Using MACE and MACE-MPA-0, we search for the pressure at which CaSbCN (R3m) reaches a mean nearest-neighbour distance of 1.7424 Å within 0.0007 Å. Calculations are available only at the following settings: 0, 0.5, 1 and 1.5 GPa.

Starting at 0 GPa, the calculation yields 1.7482 Å. Recall that pressure usually brings the atoms closer together. The value so far being too high, the next run takes 0.5 GPa, and the result is 1.7428 Å. Here the result meets the target within the tolerance, and the search is complete after two runs.